The question is which of 13 films with (010) faces has an electron affinity of 3.913 eV, within 0.050 eV. The electron affinity is calculated for one candidate at a time with r2SCAN in the unnamed plane-wave code. Before these calculations, the structures had been relaxed with a different method, PBEsol.

For each candidate we already have the band gap from earlier calculations:

```
candidate        crystal structure    film  band gap (eV)
SrTaNO2(010)                Pmc2_1  23.0 Å            1.8
TiSiN2O(010)                    Cc   5.8 Å            2.3
ZnCd3HgTe5(010)                 Cm   9.1 Å            1.7
PdSeS(010)                  Pca2_1   5.7 Å            1.0
Si4Ge3SnC2(010)                 Cm   3.6 Å            1.0
Ga2In2BiP3(010)                 Cm  10.2 Å            0.9
Al3SbAsP(010)                   Cm   4.1 Å            2.1
Si3GeC(010)                     Cm   7.1 Å            0.1
LiTa2AgTe6(010)               C2/m   7.3 Å            0.2
AlBP2(010)                      Cm   6.6 Å            1.1
GeSn4Te2S3(010)                R3m   4.2 Å            1.3
GeTe2O6(010)                P2_1/c  13.8 Å            3.0
Ga3InSbAs3(010)                 Cm  10.4 Å            0.9
```

For films with (010) faces, earlier results show that those with a larger band gap mostly have a smaller electron affinity. That helps decide which candidate to try next.

Starting with LiTa2AgTe6(010), the calculated electron affinity is 4.869 eV. This is too high. Going to a larger band gap leads to SrTaNO2(010), at 1.8 eV, which gives 3.909 eV. This crystal matches the target within tolerance, which ends the search.